Which biaxial strain in the (001) plane brings the in-plane stress of Fe3Co2Ni (P4/mmm) to −1.039 GPa, within 0.200 GPa? The answer is sought with MEAM in LAMMPS. Calculations are available only at the following settings: -3, -1.5, +1.5 and +3 %.

We start at +1.5 % and obtain 1.737 GPa. So far the result is too high. It is known that more stretching needs more tensile stress. The search therefore continues with −1.5 % and obtains −1.009 GPa. With this value inside the tolerance, no further runs are needed.